**Search over biaxial strain in the (0001) plane for a chosen static permittivity of ScInN2 (P3m1)**

PBEsol calculations in VASP are used to find the biaxial strain in the (0001) plane at which ScInN2 (P3m1) has a static permittivity of 12.33, to within 0.04. Runs are limited to -3, -2, -1 and 0 %.

At 0 % the calculation gives 13.05.

First run at an extreme setting: the value is too high. All remaining settings lie on one side of it. Next is -1 %, with a result of 12.71.

From a linear estimate, the target lies at about -2.1 %. Running the nearest setting, -2 %: 12.45.

Right direction, not far enough. Next at -3 %: 12.24.

Result of the search: no suitable setting. The neighbouring settings -3 % and -2 % give results on either side of 12.33, both outside the tolerance. -3 % comes closest, with 12.24. On a straight line between the two results, 12.33 is reached at about -2.6 %.